Which of 14 films with (110) faces that contain silicon has a net spin moment per atom of 0.26 μB, within 0.02 μB? The net spin moment per atom is calculated with PBEsol in VASP, one candidate at a time. From earlier calculations, the candidates have the following values of mean nearest-neighbour distance.

\begin{tabular}{lrrr}
\hline
candidate & crystal structure & film & mean nearest-neighbour distance (Å) \\
\hline
VNi2SiGe2(110) & – & 8 Å, V at the surface & 2.3357 \\
V2Ni3Pt3Si3Ge(110) & – & 7 Å, V at the surface & 2.3580 \\
CdCoIrSi(110) & P4mm & 6.0 Å & 2.4520 \\
Ti4Co5Si6(110) & – & 9 Å, Ti at the surface & 2.2878 \\
VNiSi(110) & half-Heusler & 9.6 Å & 2.2989 \\
VNi2RuSi4(110) & – & 8 Å, V at the surface & 2.4036 \\
Mn2RuSi(110) & F-43m & 4.0 Å & 2.4153 \\
Co5W4Si6(110) & – & 9 Å, W at the surface & 2.3050 \\
FeNi2SiGe2(110) & – & 8 Å, Fe at the surface & 2.3248 \\
NiMoSi(110) & half-Heusler & 7.8 Å & 2.3577 \\
HfCoIrSi2(110) & Cmme & 7.1 Å & 2.3308 \\
CeAlSi(110) & I4\_1md & 4.4 Å & 2.6120 \\
Co3Ni2Si10(110) & – & 10 Å, Ni at the surface & 2.2946 \\
Co3Cu2Si4(110) & – & 11 Å, Cu at the surface & 2.2544 \\
\hline
\end{tabular}

For films with (110) faces that contain silicon, previous results indicate that the net spin moment per atom is mostly larger where the mean nearest-neighbour distance is larger. Candidates are chosen accordingly.

1. For the first candidate, Co5W4Si6(110), the net spin moment per atom is found to be 0.07 μB.
2. As the value is below the target, NiMoSi(110) is tried next, having a larger mean nearest-neighbour distance (2.3577 Å). It yields 0.17 μB.
3. From a straight line through the last two points, a mean nearest-neighbour distance of about 2.4051 Å is expected to meet the target. VNi2RuSi4(110) comes closest at 2.4036 Å and gives 0.20 μB.
4. The value lies below the target. The next candidate has a larger mean nearest-neighbour distance: CdCoIrSi(110), at 2.4520 Å, which gives 0.16 μB.
5. The result for CdCoIrSi(110) moved away from the target, contrary to the rule of thumb. The mean nearest-neighbour distance therefore does not decide the matter alone. The search continues. Since the result is too low, CeAlSi(110) is chosen next for its larger mean nearest-neighbour distance of 2.6120 Å. The result is 0.26 μB.

This lies within the tolerance of the target, and the crystal is the one looked for. The search ends after five runs.